The aim of this part of the work was to locate the biaxial strain in the (001) plane for which the in-plane stress of SnPb4Se5 (I4/mmm) equals -1.27 GPa within a tolerance of 0.20 GPa. The calculations were carried out with LAK in VASP 6.6.1. Since runs are possible only at -2, -1, +1 and +2 %, the answer is restricted to these values.

The search started from -2 %, which gives a value of -2.70 GPa. It is known that more stretching needs more tensile stress. As the current result was too low, this pointed to +1 % as the next setting, and the run there gave 1.11 GPa. A straight line through the last two results reaches the target at about -0.9 %. The nearest available setting is -1 %, which gives -1.27 GPa. This is close enough to the target of -1.27 GPa to fall within the tolerance, which ended the search.